Fe4SbAs (P4mm): adjusting biaxial strain in the (110) plane to reach a required maximum atomic spin moment

Problem: determine the biaxial strain in the (110) plane that gives Fe4SbAs (P4mm) a maximum atomic spin moment of 2.40 μB ± 0.01 μB. Method: PBEsol, as run in VASP. For this question, the available settings are -3.6, -2.4, -1.2 and 0 % only.

A first calculation at 0 % gives 2.48 μB.

An extreme setting was used first, and the value it produced is above the target. Because no setting lies further out, the search proceeds inward to -1.2 %, which gives 2.45 μB.

From a linear estimate based on the last two runs, the target should be reached at roughly -3.2 %. The nearest available setting is -3.6 %, so the next run is made there. It gives 2.33 μB.

The last two results, joined by a straight line, meet the target at about -2.2 %. At -2.4 %, the available setting closest to this, the result is 2.40 μB.

This is within the tolerance, so the search ends.